Which of the films that contain iodine has the wanted band gap

Here the question is which of 14 films that contain iodine gives a band gap of 1.934 eV. A deviation of 0.100 eV is allowed. The band gap is calculated candidate by candidate, using PBE in Quantum ESPRESSO. The table below shows the mean nearest-neighbour distance for each candidate. These values come from earlier calculations.

| candidate | crystal structure | film | mean nearest-neighbour distance (Å) |
|---|---|---|---|
| CsI3(001) | Pnma | 10.5 Å | 3.19 |
| K4I2O(100) | I4/mmm | 13.4 Å | 2.90 |
| Ag2IBr(100) | P4/nmm | 8.6 Å | 2.70 |
| CsInI2(10-10) | P-3m1 | 17.9 Å | 3.50 |
| CsTlI2(10-10) | P-3m1 | 9.0 Å | 3.50 |
| LiI(110) | rock salt | 10.6 Å | 2.86 |
| CuAuI2(11-20) | P3m1 | 8.9 Å | 2.55 |
| Cs2PtI3Cl3(11-20) | R3m | 4.0 Å | 2.72 |
| MgHf2IN3(110) | P4/mmm | 6.7 Å | 2.31 |
| Ca2PI(11-20) | R-3m | 4.3 Å | 2.81 |
| LiPbIO(010) | C2/m | 6.1 Å | 2.15 |
| AlCu2IN2(100) | I-4m2 | 3.8 Å | 2.04 |
| Cu2ICl(010) | Pmc2_1 | 21.0 Å | 2.43 |
| CsTlICl(110) | P4mm | 3.5 Å | 3.18 |

For films that contain iodine, earlier results link two properties. When the mean nearest-neighbour distance is larger, the band gap is mostly larger. The search follows this trend.

First comes Ag2IBr(100). Its result is 1.454 eV. That is too low. So the next crystal should have a larger mean nearest-neighbour distance. The choice is K4I2O(100), with a mean nearest-neighbour distance of 2.90 Å. It gives 1.048 eV. The result for K4I2O(100) moved away from the target. This goes against the rule of thumb. So the mean nearest-neighbour distance is not all that counts. The search goes on. Since the result is too low, the next candidate has a larger mean nearest-neighbour distance. This is CsI3(001), with 3.19 Å. Its result: 1.917 eV. That is close enough to 1.934 eV. So this crystal is the answer. It took three runs.